### Adjusting the strain along [0001] under uniaxial stress to obtain a chosen band gap for GaIn2P3 (P3m1)

To find the strain along [0001] under uniaxial stress at which GaIn2P3 (P3m1) has a band gap of 0.573 eV, within 0.004 eV, a series of PBE calculations was run in Quantum ESPRESSO. The calculations start from structures that had previously been relaxed with PBEsol. Runs can be performed at -0.75, 0, +0.75 and +1.5 %, and at no settings in between.

The search begins at 0 %, with a result of 0.599 eV.

The result exceeds the target, and one run is not enough to tell which way to go. At +0.75 %, the second run yields 0.571 eV.

This is within the tolerance of the target, so the search ends here.

An interpolation between the calculated points places the exact value of 0.573 eV at about +0.696 %.